**Screening crystals of three elements for a target band gap**

The target is a band gap of 0.20 eV, within 0.04 eV. There are 10 crystals of three elements to choose from. Each is calculated in turn with PBEsol+SOC in GPAW 26.7.0. These calculations start from structures relaxed with a different method, PBE. The mean atomic mass is known for all candidates. It is listed below.

| candidate | structure | mean atomic mass (u) |
|---|---|---|
| ZrSiC2 | P3m1 | 35.8 |
| KAlF4 | I-4m2 | 23.7 |
| Si2GeC | Pmm2 | 35.2 |
| HfSiC2 | P3m1 | 57.6 |
| CuAgCl2 | P3m1 | 60.6 |
| TaNbN2 | P-6m2 | 75.5 |
| TiSiC2 | P3m1 | 25.0 |
| InBN2 | P3m1 | 38.4 |
| YGaN2 | P3m1 | 46.7 |
| GaBSb2 | R3m | 81.0 |

We choose candidates using a trend in earlier results for crystals of three elements. In these, the band gap is mostly smaller when the mean atomic mass is higher. For GaBSb2, the first candidate, the calculated band gap is 0.00 eV. The value falls short of the target. TaNbN2, whose mean atomic mass is lower at 75.5 u, is calculated next. It gives 0.00 eV. Too low. A crystal with a lower mean atomic mass is next. CuAgCl2 has 60.6 u and gives 0.17 eV. This crystal is the one we looked for. The search ends here.